At which share of Cd replaced by Mg does the band gap of ZnCdO2 (P-4m2) come to 1.9 eV, within 0.1 eV? We answer this with PBE calculations in GPAW. The workflow supports runs at 0, 33.3, 66.7 and 100 % and at no other settings.

At 33.3 %, the first run gives 0.6 eV. Too low so far. Since one run gives no direction, we add a run at 0 % and get 0.0 eV. The direction was wrong. A run on the other side at 66.7 % gives 1.1 eV. That moved in the right direction, though not far enough. The next run is at 100 %, further on, and gives 1.9 eV. That is inside the tolerance for a target of 1.9 eV, so we stop after four runs.